# Target in-plane stress of SiGe (zinc blende) and the corresponding biaxial strain in the (001) plane

An in-plane stress of 0.757 GPa, within 0.200 GPa, was sought for SiGe (zinc blende) by varying the biaxial strain in the (001) plane. All runs were performed with SevenNet-0 in SevenNet 0.13.0. Only the values -1.5, -0.75, +0.75 and +1.5 % can be sampled in the calculations.

At −1.5 %, the first calculation yielded −1.720 GPa. Because more stretching needs more tensile stress, a value that is too low indicates on which side the next setting should lie. Accordingly, +0.75 % was tried, with a result of 0.845 GPa. As this falls within the tolerance, no further settings were examined.